**Isotropic strain and the pressure of MgO (rock salt)**

This entry tracks a search over isotropic strain for MgO (rock salt). The target is a pressure of 16.1 GPa within 0.7 GPa, and each run uses PBEsol in the unnamed code. Available settings for the runs: -3, -2.5, -2, -1.5, -1, -0.5, +0.5, +1.5, +2, +2.5 and +3 %, and no others.

Starting point +0.5 % yields −2.3 GPa.

Because compressing the lattice raises the pressure, a value that is too low means stepping toward −1.5 %. Result: 7.8 GPa.

From the last two runs, a linear estimate gives roughly −3.14 %. The closest setting that can be run is −3 %, and it yields 17.4 GPa.

Between −3 % and −1.5 % the value must cross the target. A run at −2 %, in that interval, gives 10.8 GPa.

Since the results at −3 % and −2 % bracket the target, −2.5 % is tried next and gives 14.0 GPa.

Neither −3 % nor −2.5 % comes within tolerance of the target, although the two neighbours bracket 16.1 GPa. Of the two, −3 % is closer, at 17.4 GPa. By linear interpolation the target would sit at about −2.81 %.